### Setting the volume per atom of NiPd2RuSi4 (Pm) by adjusting the strain along [010] under uniaxial stress

Target: a volume per atom of 13.45 Å³ for NiPd2RuSi4 (Pm), within 0.01 Å³. The strain along [010] under uniaxial stress is varied in PBEsol runs with VASP. Runs are possible only at -1, -0.5, 0, +0.5 and +1 %.

Starting at -0.5 % gives 13.48 Å³.

Because stretching a crystal usually gives it more volume, a value that is too high points to -1 % as the next setting. It gives 13.45 Å³. That is close enough to the target of 13.45 Å³, and the search stops after two runs.